For GaIn2As3 (I-4m2), the aim is a mean nearest-neighbour distance of 2.5783 Å within 0.0020 Å. The biaxial strain in the (001) plane is varied, and each setting is calculated with PET-OMAD-S in UPET 0.3.1. We were able to run the calculations at -3, -1.5, 0, +1.5 and +3 %, and at no other settings.

At 0 %, the starting point, the result is 2.5551 Å. Because stretching a crystal usually moves its atoms apart, a result that is too low tells us which side of the range to try next. We therefore choose +1.5 % and obtain 2.5671 Å.

Drawing a straight line through the two most recent points gives roughly +2.9 % for the target. The closest setting we can use is +3 %, and it yields 2.5796 Å. This is within the tolerance of the target, so the search ends here.